**Finding the pressure at which ZrPbSeO2 (P4/mmm) reaches the wanted volume per atom**

We look for the pressure at which ZrPbSeO2 (P4/mmm) has a volume per atom of 17.47 Å³, within 0.07 Å³. All runs use PBEsol in Quantum ESPRESSO. At present, runs can be done only at 0, 2.5, 5, 7.5 and 10 GPa.

Run 1 at 0 GPa gives 18.58 Å³. It is known that pressure lowers the volume per atom. With the value too high, the next setting is 2.5 GPa, and it gives 18.15 Å³. A linear estimate from the last two runs puts the target near 6.5 GPa. We run at 7.5 GPa, the closest available setting, and get 17.45 Å³. This is within tolerance of the target, so the search ends.

All runs described above, in the order made:

| pressure (GPa) | volume per atom (Å³) |
|---|---|
| 0 | 18.58 |
| 2.5 | 18.15 |
| 7.5 | 17.45 |